Finding the pressure at which Ga4As3P (Pm) reaches a target band gap

Here the pressure is varied until the band gap of Ga4As3P (Pm) comes to 0.984 eV, allowing 0.006 eV either way. Each run is a PBE+D3 calculation in SIESTA. For the structures themselves, a relaxation with PBEsol was done first, and these calculations start from it. The set of settings is fixed at 0, 0.5, 1, 1.5 and 2 GPa, and runs outside that set are not possible.

A first run at 0 GPa comes out at 0.890 eV. At an end of the range, the first value was too low. There is nothing further out to try, so the search steps inward to 1 GPa, where the value is 0.961 eV. Drawing a straight line through the last two points puts the target near 1.32 GPa. I used 1.5 GPa, the closest available setting, and got 0.985 eV. That falls within the tolerance around the target, which ends the search.